Using PBE in Quantum ESPRESSO 7.5, we look through 11 crystals that contain lead one by one for an effective hole mass of 0.58 mₑ, within 0.06 mₑ. Earlier calculations give the following minimum direct gaps for the candidates.

```
candidate           structure  minimum direct gap (eV)
Sn3Pb4Te7                C2/m                     0.37
BaZn4Pb7S12                Pm                     1.61
GePbI4                   C2/m                     1.43
PbClF                  P4/nmm                     3.45
MgPb2SeS2                Immm                     1.38
Si4PbC5                   R3m                     1.00
HfTiPb2O6                Imm2                     2.82
KPbCl3       cubic perovskite                     2.18
MgPb2S3                 P-3m1                     0.80
Pb2SO5                   C2/m                     3.25
ZrPbSeO2               P4/mmm                     1.17
```

For crystals that contain lead, previous results suggest that the effective hole mass is usually larger when the minimum direct gap is larger. This steers the search. Starting with BaZn4Pb7S12, the result is 0.38 mₑ. Since the value is too low, a crystal with a larger minimum direct gap comes next. That is HfTiPb2O6, at 2.82 eV, and it yields 0.54 mₑ. This is the crystal in question, found after two runs.